## Crystals that contain magnesium: locating a target elastic constant C11

Problem: find one of 8 crystals that contain magnesium with an elastic constant C11 of 102.02 GPa, allowing 2.00 GPa. Calculations use MACE-MPA-0 in MACE, one candidate at a time. The table lists the formation energy of every candidate, taken from earlier calculations.

```
candidate,formation energy (eV/atom)
Mg2ZnCdO4 (P3m1),-2.04
MgZn2HgS4 (P3m1),-0.77
Mg2SeS (P3m1),-1.33
CaYMg4 (F-43m),-0.08
BaSrMg4Bi4 (P-3m1),-0.60
Mg3GaAu3Sb (R3m),-0.30
La2MgPb (P6_3/mmc),-0.17
CaMgSO (R3m),-2.18
```

The choice is guided by a trend seen in earlier results for crystals that contain magnesium: a higher formation energy mostly comes with a lower elastic constant C11.

1. The first candidate is Mg3GaAu3Sb. Its elastic constant C11 comes out as 49.94 GPa.
2. The result is below target, so a lower formation energy is called for. Mg2SeS has -1.33 eV/atom and comes out at 74.78 GPa.
3. This is too low, so a crystal with a lower formation energy is tried next: Mg2ZnCdO4, whose formation energy is -2.04 eV/atom. It gives 148.73 GPa.

After three runs, the interval for formation energy has narrowed to -2.04 eV/atom to -1.33 eV/atom. This follows from the results and from the rule used to choose each candidate. Since no untried candidate lies in the interval, no further run is made. The closest value found was 74.78 GPa, obtained for Mg2SeS.